For NaNbN2 (R-3m), the question is which strain along [1-100] under uniaxial stress brings the density to 4.968 g/cm³ within 0.005 g/cm³. Calculations with r2SCAN in VASP 6.6.1 were used to find out. In practice, runs were possible at the following settings and no others: -1, 0, +1 and +2 %.

The search began with a run at 0 %, giving 5.031 g/cm³. It is known that stretching a crystal usually lowers its density. As the result up to this point was too high, this pointed towards +2 %, which gave 4.966 g/cm³. The run at +2 % gives 4.966 g/cm³, close enough to 4.968 g/cm³, and the search stopped here after two runs.